Selection of a crystal with a required net spin moment per atom from crystals that contain carbon

Which of 12 crystals that contain carbon has a net spin moment per atom of 3.04 μB, to within 0.10 μB? Candidates are calculated one after another with PBE+U in VASP 6.6.1. The table below shows the volume per atom of each candidate, as obtained in earlier calculations.

```
candidate            volume per atom (Å³)
Gd2WBC (P4_2/mnm)                   17.79
EuRhBC (P4_1)                       15.80
Eu2NbC2 (P4_2/mnm)                  19.77
EuOs12C6 (R-3m)                     12.84
Gd5Re2B2C5 (Cmmm)                   15.29
Gd2Rh9B4C2 (P6/mmm)                 13.62
LiVC2O6 (R-3)                        9.70
Eu6Mg23C (Fm-3m)                    26.54
K2NiC2O6 (Fdd2)                     15.60
Na2MnC2O6 (P2_1/c)                  13.04
Na2Fe2C2O7 (P-31c)                  13.52
GdTiB3C (Pbam)                      10.27
```

In earlier results for crystals that contain carbon, those with a larger volume per atom have, for the most part, a larger net spin moment per atom. The selection of candidates takes this into account.

Calculated first, EuRhBC gives a net spin moment per atom of 1.73 μB.

Too low. The search turns to Eu2NbC2, whose volume per atom of 19.77 Å³ is larger, and finds 2.98 μB.

The result is within the tolerance, and the search ends with this crystal.